At which biaxial strain in the (0001) plane does the density of W3Mo5N8 (P-6m2) come to 11.893 g/cm³, within 0.020 g/cm³? Calculations with r2SCAN, carried out in VASP, are used to answer this. Calculations can be carried out only at the following settings: -2.25, -1.5, -0.75 and 0 %.

The initial calculation at 0 % yields 11.765 g/cm³.

The result so far is too low, and since stretching a crystal usually lowers its density, the setting -0.75 % is the appropriate next step. It gives 11.893 g/cm³. The target is thus met within the tolerance, and the search concludes after two runs.